Setting pressure for a target density in Bi2Te3 (R-3m)

This entry seeks the pressure at which Bi2Te3 (R-3m) has a density of 8.566 g/cm³. A deviation of 0.020 g/cm³ is accepted. The runs use PBEsol in VASP. Runs are available only at the following settings: 0, 1, 2 and 3 GPa.

Starting at 1 GPa gives a value of 8.401 g/cm³.

The result up to now is too low. The relevant fact is that pressure raises the density. This points toward 2 GPa. At 2 GPa the value is 8.563 g/cm³.

This value counts as a match for the target of 8.566 g/cm³. The search ends here.